Calculations with r2SCAN in VASP were used to find the pressure that brought the mean nearest-neighbour distance of Mg2C3 (Pnnm) to 1.6530 Å, within 0.0020 Å. Only the settings 0, 3, 6 and 12 GPa were available for runs.

Run 1 was made at 3 GPa and gave 1.6607 Å.
So far the result was too high. It is known that pressure usually brings the atoms closer together. On that basis 6 GPa was chosen next. It gave 1.6520 Å.
This result was close enough to the target of 1.6530 Å, within the tolerance, and the search was finished.
By interpolation between the runs, the setting for exactly 1.6530 Å was about 5.66 GPa.